Matching a desired minimum direct gap within crystals of two elements

Calculations with mBJ+SOC in VASP 6.6.1 were performed for one candidate at a time, in order to identify among 12 crystals of two elements one whose minimum direct gap is 0.5 eV, within 0.1 eV. The geometries were taken from an earlier relaxation with PBEsol. For all candidates, the mean atomic mass is known in advance, as listed below.

<table>
<tr><th>candidate</th><th>structure</th><th>mean atomic mass (u)</th></tr>
<tr><td>Li3P</td><td>P6_3/mmc</td><td>13</td></tr>
<tr><td>SnS</td><td>zinc blende</td><td>75</td></tr>
<tr><td>Li3As</td><td>P6_3/mmc</td><td>24</td></tr>
<tr><td>InSb</td><td>zinc blende</td><td>118</td></tr>
<tr><td>Ba3Si2</td><td>P4_32_12</td><td>94</td></tr>
<tr><td>Ba3Ge2</td><td>P4_32_12</td><td>111</td></tr>
<tr><td>ZnTe</td><td>zinc blende</td><td>96</td></tr>
<tr><td>PbS</td><td>rock salt</td><td>120</td></tr>
<tr><td>AlSb</td><td>zinc blende</td><td>74</td></tr>
<tr><td>PbTe</td><td>rock salt</td><td>167</td></tr>
<tr><td>SnS</td><td>Pnma</td><td>75</td></tr>
<tr><td>PbSe</td><td>rock salt</td><td>143</td></tr>
</table>

Among crystals of two elements, a higher mean atomic mass has been found in earlier results to go mostly with a smaller minimum direct gap, and the choice of candidates was guided accordingly.

The calculation for AlSb, taken first, gave 2.0 eV.

Too high a result led to the choice of a crystal with a higher mean atomic mass, namely PbSe (143 u), which yielded 0.3 eV.

A straight line through the last two results indicates a mean atomic mass near 135 u. Among those left, PbS (120 u) is nearest and gave 0.6 eV.

The result matches the target of 0.5 eV, and the search among the crystals was ended.